Finding the share of S replaced by Te that gives SiS2 (Ibam) the wanted lattice parameter a

I want to find the share of S replaced by Te at which the lattice parameter a of SiS2 (Ibam) reaches 9.2529 Å, within 0.0300 Å, using r2SCAN+D3(BJ) calculations in VASP 6.6.1. The settings open to me are 0, 12.5, 50, 75 and 100 %, and nothing else.

Starting at 100 %, I get 9.3375 Å. My starting point was already at the end of the range, and the result there was too high. That leaves only one direction to go, so the next run was 50 %, which gave 8.3691 Å. The results at 50 % and 100 % bracket the target. I ran 75 % between them and got 9.2722 Å. Good enough: the result is within tolerance, and I made three runs in total.